Task: find the share of In replaced by Sc at which In2O3 (Pbcn) has a mean nearest-neighbour distance of 2.13 Å ± 0.01 Å, using r2SCAN in VASP. No setting other than 0, 25, 50, 75 and 100 % can be run.

A first calculation at 75 % yields 2.08 Å. The value falls short of the target. To find the direction, a second run is made at 25 %. It gives 2.12 Å. The result is close enough to 2.13 Å, and the search ends here.